For Zn2SeS (P-4m2), the biaxial strain in the (001) plane was sought at which the density equals 4.69 g/cm³, within 0.01 g/cm³. The answer was obtained from PBE+D3(BJ) calculations in VASP 6.6.1. Only 0, +1.5, +3 and +4.5 % are available as settings for these runs.

A first run was made at 0 % and gave 4.78 g/cm³. The run so far gave a value that is too high, and stretching a crystal usually lowers its density. This points towards +3 %, which was run next and gave 4.68 g/cm³. This agrees with the target of 4.69 g/cm³ within the tolerance. In total, two runs were made. An interpolation between the runs places exactly 4.69 g/cm³ at about +2.70 %.